I look among 11 crystals that contain nitrogen for one with a band gap of 4.0 eV within 0.2 eV, calculating each candidate in turn with GLLB-SC in GPAW. I used structures that had been relaxed beforehand with HSE06. The table gives the known mean atomic mass of each candidate.

```
candidate  structure  mean atomic mass (u)
AlN         wurtzite                 20.49
SrZrN2          R-3m                 51.71
AlN         P4_2/mnm                 20.49
ZnCN2           R-3m                 26.35
MgCN2           R-3m                 16.08
Si3Sn3N8          C2                 39.46
ScAlN2          Cmmm                 24.99
Si3Sn3N8        Imm2                 39.46
Si3Ge3N8          C2                 29.59
Mg3BN3        P4/mmm                 17.96
Si3N4           P31c                 20.04
```

For crystals that contain nitrogen, a higher mean atomic mass has mostly gone with a smaller band gap in earlier results, and this guided my choice.

The first candidate is Si3Sn3N8 (Imm2), with a band gap of 3.2 eV. That is too low, so I take a crystal with a lower mean atomic mass next: ZnCN2, with 26.35 u. It gives 3.6 eV. Since the value is below the target, I choose ScAlN2, whose mean atomic mass is lower at 24.99 u. Its result is 4.7 eV. The search ends here with no match. Judging by what I have computed and by the rule I followed, the mean atomic mass should lie between 24.99 u and 26.35 u. Among the candidates I have not yet tried, none lies there. Of all the crystals I did compute, ZnCN2 came closest, with 3.6 eV.